The task is to find the share of Ge replaced by Si at which LiFe6Ge4 (R-3m) has a formation energy of −0.294 eV/atom, within 0.009 eV/atom, using PET-OMat-S in UPET. Calculations are available only at the following settings: 0, 25, 50, 75 and 100 %.

The run at 0 % comes first and gives −0.159 eV/atom. A value that is too high at an extreme setting leaves one direction open. The search moves to 25 %, which gives −0.202 eV/atom. The last two runs, joined by a straight line, meet the target at about 78 %. The run at 75 %, the nearest available, gives −0.289 eV/atom. This is within the tolerance, which ends the search after three runs.